At which strain along [0001] under uniaxial stress does the transverse strain of CsSbP2O8 (P-3) come to -0.19 %, within 0.03 %? Calculations with optB88-vdW in CP2K give the answer. Keep in mind that runs exist for -1.6, -0.8, +0.8 and +1.6 % only.

We start at -0.8 %, which gives 0.17 %. Given that the value is too high and that a crystal that is stretched in one direction usually shrinks across it, the appropriate next setting is +0.8 %. It yields -0.17 %. With this result the target of -0.19 % is met, and the search ends.